The question is which strain along [010] under uniaxial stress brings the transverse strain of Co4B3 (C2/c) to 1.008 %, within 0.100 %. Calculations with PBEsol in VASP 6.6.1 answer it. The available settings are -3, -1.5, +1.5 and +3 %. No others can be run.

First setting: +3 %. Result: -0.992 %.

The value so far is too low. It is known that a crystal that is stretched in one direction usually shrinks across it. This points to -1.5 %. The run there gave 0.494 %.

The linear estimate from the last two runs is about -3.1 %. The closest setting on offer is -3 %. The result is 0.986 %.

The value falls inside the tolerance. The search took three runs in all.